# Strain along [010] under uniaxial stress needed to reach a target mean nearest-neighbour distance in Si3C2 (Cm)

The task is to find the strain along [010] under uniaxial stress at which Si3C2 (Cm) has a mean nearest-neighbour distance of 1.8536 Å, to within 0.0005 Å. The calculations use PBE in VASP. For this question, results exist at -1.6, -0.8, 0, +0.8 and +1.6 % only.

Run one is made at 0 %. It gives 1.8561 Å.

The value so far is too high. Since stretching a crystal usually moves its atoms apart, the next setting to try is −1.6 %, which gives 1.8509 Å.

A straight line through the last two runs reaches the target at about −0.77 %. The nearest available setting is −0.8 %, which gives 1.8535 Å.

This is close enough to 1.8536 Å to stop, after three runs in total.